The target is a lattice parameter b of 7.4940 Å for Ag2As2Te3S3 (Cm), within 0.0200 Å, and the variable to adjust is the share of Te replaced by Se. Each run was a calculation with PBEsol in GPAW. Only a fixed set of settings was available for the calculations, namely 0, 33.3, 66.7 and 100 %, so the answer has to be one of these.

Starting at 100 % gives a value of 7.0423 Å. The first run used the setting at one end of the available range, and the value it gave was too low. This meant that only the settings on one side of it were left to try, so the next run used 33.3 %, which gave 7.4388 Å. The last step went the right way but not far enough, so the next run was further on, at 0 %. It gives 7.5579 Å. None of the available settings met the tolerance. The target, 7.4940 Å, lies between the results for 0 % and 33.3 %, two neighbouring settings, and 33.3 % comes closest with 7.4388 Å. Drawing a straight line between the two results gives an estimate of about 18 % for the target.

The following table brings together all of the runs, listed in the order they were completed.

| share replaced (%) | b (Å) |
|---|---|
| 100 | 7.0423 |
| 33.3 | 7.4388 |
| 0 | 7.5579 |